Search over 11 crystals of space group P-6m2 for an electron mean free path at 300 K of 6.23 nm, to within 0.20 nm. Calculations: r2SCAN in the unnamed plane-wave code, one crystal at a time.

From previous calculations, the Fermi velocity of each candidate is as follows.

| candidate | mean Fermi velocity (×10⁵ m/s) |
|---|---|
| CuRu3 | 5.223 |
| BaAlSi | 4.734 |
| ZrVC2 | 4.151 |
| W2SiB | 3.899 |
| WMoC2 | 5.530 |
| Mo2BAs | 4.380 |
| Mo2SiC | 4.513 |
| Mo2AsP | 5.866 |
| Mo2GeC | 4.629 |
| Mo2AsN | 4.554 |
| Pd3Pt | 2.635 |

Within crystals of space group P-6m2, earlier results suggest that a higher Fermi velocity mostly means a longer electron mean free path at 300 K. Candidates picked with that in mind.

Run 1: W2SiB, with an electron mean free path at 300 K of 2.53 nm. Too low, so next a crystal with a higher Fermi velocity: Mo2SiC (Fermi velocity 4.513 ×10⁵ m/s), which gives 6.96 nm. The last two results, joined by a straight line, meet the target at a Fermi velocity of about 4.412 ×10⁵ m/s. Of the remaining crystals, Mo2BAs (4.380 ×10⁵ m/s) is closest. It gives 6.16 nm. This crystal meets the target of 6.23 nm. Search ended after three runs.